# Screening crystals of three elements for a target band gap

The task is to identify which of 13 crystals of three elements has a band gap of 4.75 eV, within 0.20 eV. The band gap is calculated with PBEsol in CP2K 2026.2, one candidate at a time. The crystal structures used in these calculations had previously been relaxed with r2SCAN+D3(BJ). For all candidates, the mean atomic mass is available in advance, as shown below.

```
candidate  structure  mean atomic mass (u)
Au5HBr4       I4/mmm                130.55
AlPO4          I-42m                 20.33
Au5HI4        I4/mmm                149.35
W4Se5S3           Cm                102.20
AlPS4           I222                 31.03
MgTiO3          P4mm                 24.03
AlPTe4          I222                 94.73
HfPt2S6        P-31m                 84.56
SeCO             R3m                 35.66
NbSbS4            Cm                 57.15
PtSnS4          P3m1                 73.67
TeH3C4        P2_1/c                 22.33
NbPS4             Cm                 42.02
```

Earlier results for crystals of three elements show that those with a higher mean atomic mass mostly have a smaller band gap. This guides the choice of candidates.

For HfPt2S6, the first candidate, the band gap comes out as 0.99 eV. This is too low, so a crystal with a lower mean atomic mass is taken next. The choice is AlPO4, with a mean atomic mass of 20.33 u, and it gives 4.81 eV. This result matches the target within the tolerance, so the crystal is the one being looked for. The search required two runs.